For a set of 12 crystals that contain tellurium, the task is to find one with a volume per atom of 23.933 Å³, within 0.400 Å³. Candidates are calculated one by one with vdW-DF-C09 in SIESTA 5.4.2.

Each candidate's mean atomic mass is known in advance and is given in the following table.

| candidate | structure | mean atomic mass (u) |
|---|---|---|
| VWTe2Se2 | P3m1 | 107.99 |
| Zr2TeS3 | P3m1 | 67.70 |
| CdTe | zinc blende | 120.00 |
| Li2SnTe3 | Imm2 | 85.90 |
| GeSnTeS | P4/mmm | 87.75 |
| LaTe3 | Cmcm | 130.43 |
| GeSnTe4 | P-3m1 | 116.96 |
| SnTeSe | P6_3mc | 108.43 |
| GaSb3Te5Se | Pm | 115.20 |
| Zn2HgTe3 | I-4m2 | 119.02 |
| Sc2Ge2Te4S | R3m | 86.40 |
| WMoTeS3 | P2_1/m | 83.93 |

Earlier results for crystals that contain tellurium show that those with a higher mean atomic mass mostly have a larger volume per atom. This was used to guide the choice of the next candidate.

The first calculation, for Zn2HgTe3, gives 31.286 Å³.

The value lies above the target. The next candidate, GeSnTeS, has a lower mean atomic mass of 87.75 u and gives 26.304 Å³.

A straight line through the last two results suggests a mean atomic mass near 72.87 u. Of those remaining, Zr2TeS3 (67.70 u) is closest, and it gives 23.872 Å³.

This crystal is therefore the one the search was looking for.